Searching crystals of space group P-4m2 that contain sulfur for a desired band gap

Our target is a band gap of 1.12 eV, within 0.09 eV, among 10 crystals of space group P-4m2 that contain sulfur. Candidates are calculated one at a time with r2SCAN+rVV10 in VASP. The following table collects the mean nearest-neighbour distance for each candidate, as obtained in earlier calculations.

```
candidate  mean nearest-neighbour distance (Å)
Mg2TeS                                   2.556
Hg2TeS                                   2.652
HgPbS2                                   2.642
Zn2SeS                                   2.365
Cd2SeS                                   2.573
Cd2TeS                                   2.632
Hg2SeS                                   2.592
Zr3HfS8                                  2.533
Zn2TeS                                   2.436
Mg2SeS                                   2.482
```

We are guided by earlier results for crystals of space group P-4m2 that contain sulfur, in which a larger mean nearest-neighbour distance mostly came with a smaller band gap.

1. We begin with Hg2TeS, whose band gap comes out at 0.00 eV.
2. The result falls short of the target, which points to a smaller mean nearest-neighbour distance. We therefore take Mg2TeS (2.556 Å) and obtain 2.13 eV.
3. Following a straight line through the previous two results, the target lies at a mean nearest-neighbour distance of about 2.602 Å. We therefore take Hg2SeS, whose mean nearest-neighbour distance of 2.592 Å is closest among the rest, and obtain 0.00 eV.
4. A linear estimate from the two latest results points to a mean nearest-neighbour distance around 2.573 Å, and Cd2SeS (2.573 Å) is the nearest candidate still left. It gives 1.19 eV.

The result falls within the tolerance, so this is the crystal the search was after.